Choosing the biaxial strain in the (001) plane that gives KLaTi2O6 (I-42m) a wanted minimum direct gap

The question here is at which biaxial strain in the (001) plane the minimum direct gap of KLaTi2O6 (I-42m) reaches 1.78 eV, within 0.02 eV, and we answer it with PBEsol calculations in SIESTA. Keep in mind, though, that runs are possible at -1.5, 0, +1.5 and +3 % and nowhere in between.

Our opening run at 0 % yields 1.94 eV. That's above the target. Since one run can't tell us the direction, we add a run at +3 %, which gives 1.74 eV. So the target lies between the results at 0 % and +3 %, and the next run goes at +1.5 %, in between. It gives 1.83 eV. No available setting reaches the target. Between +1.5 % and +3 %, which are neighbours, the results straddle 1.78 eV without either landing within the tolerance. The closer result belongs to +3 %, at 1.74 eV, and if we draw a straight line between the two points, the target falls at about +2.3 %.